For Ba2RuPbO6 (P4/mmm), which biaxial strain in the (001) plane brings the in-plane stress to 3.0 GPa, give or take 0.6 GPa? We find out by running PBEsol in GPAW. Calculations can be done at -2.4, -1.2, +1.2 and +2.4 % and at no other settings.

The first run, at +2.4 %, gives 6.3 GPa. We are too high at the moment. Recall that more stretching needs more tensile stress. Following that, we try -1.2 % next, which gives -3.1 GPa. From a linear estimate, the target should lie near +1.1 %. The closest setting available is +1.2 %, giving 3.3 GPa. This is within the tolerance, and no further runs are needed.